Target: a volume per atom of 14.64 Å³, within 0.90 Å³, among 12 crystals that contain bismuth. Candidates are run one by one with TPSS in VASP.

The candidates and their known mean atomic masses:

```
candidate,structure,mean atomic mass (u)
SrMg2Bi2,P-3m1,111
KBi2,cubic Laves,152
YBi,rock salt,149
LiBi,P4/mmm,108
CsRbAgBiCl6,F-43m,75
LaBi,rock salt,174
In7Bi,P-6m2,127
AlBiO3,R3m,57
BiSb,zinc blende,165
BaMg2Bi2,P-3m1,121
BiSbO4,Cmmm,66
CaPbBi2,P4/mmm,166
```

Among crystals that contain bismuth, a higher mean atomic mass has mostly gone with a larger volume per atom in earlier results, and the choice follows this.

BaMg2Bi2 is run first and yields 34.42 Å³.

Above the target. A lower mean atomic mass is tried with AlBiO3 (57 u), which gives 11.17 Å³.

A straight line through the last two results puts the target at a mean atomic mass of about 67 u. Of those left, BiSbO4 comes nearest (66 u) and gives 14.52 Å³.

This is the crystal that was sought, and the search ends.